A search for minimum direct gap among crystals of two elements

Which of 13 crystals of two elements has a minimum direct gap of 2.28 eV, within 0.20 eV? The minimum direct gap is calculated with PBEsol in CP2K, one candidate at a time. For the record, r2SCAN+D3(BJ) was used to relax the crystal structures before these values were calculated. Already known for all candidates is the mean atomic mass, listed below.

```json
[
  {"candidate": "Se2C", "structure": "rutile", "mean atomic mass (u)": 57},
  {"candidate": "CS2", "structure": "rutile", "mean atomic mass (u)": 25},
  {"candidate": "CS2", "structure": "Pbcn", "mean atomic mass (u)": 25},
  {"candidate": "Te2C", "structure": "rutile", "mean atomic mass (u)": 89},
  {"candidate": "CS2", "structure": "R-3c", "mean atomic mass (u)": 25},
  {"candidate": "Te2C", "structure": "R-3c", "mean atomic mass (u)": 89},
  {"candidate": "Te2C", "structure": "Pnma", "mean atomic mass (u)": 89},
  {"candidate": "CO2", "structure": "Pbcn", "mean atomic mass (u)": 15},
  {"candidate": "CO2", "structure": "rutile", "mean atomic mass (u)": 15},
  {"candidate": "Se2C", "structure": "Pbcn", "mean atomic mass (u)": 57},
  {"candidate": "Te2C", "structure": "Pbcn", "mean atomic mass (u)": 89},
  {"candidate": "CO2", "structure": "R-3c", "mean atomic mass (u)": 15},
  {"candidate": "Se2C", "structure": "Pnma", "mean atomic mass (u)": 57}
]
```

In earlier results for crystals of two elements, a smaller minimum direct gap mostly came with a higher mean atomic mass, so the mean atomic mass serves as a guide.

First up is CS2 (rutile), which gives 2.84 eV. That is too high, so a crystal with a higher mean atomic mass is next: Se2C (rutile), whose mean atomic mass is 57 u. It gives 2.18 eV. This is the crystal we were looking for, found after two runs.